The question is which pressure brings the density of Pt2Si (I4/mmm) to 15.26 g/cm³, within 0.03 g/cm³. It is answered by r2SCAN calculations carried out with the unnamed plane-wave code. Runs are available at 0, 2, 4, 6 and 8 GPa and at no intermediate or further settings.

The first run, at 6 GPa, gives 15.36 g/cm³. The result so far is too high. Since pressure raises the density, the next run used 4 GPa, which gave 15.24 g/cm³.

Since this is close enough to 15.26 g/cm³, the search is complete. The interpolated setting that gives exactly 15.26 g/cm³ is about 4.33 GPa.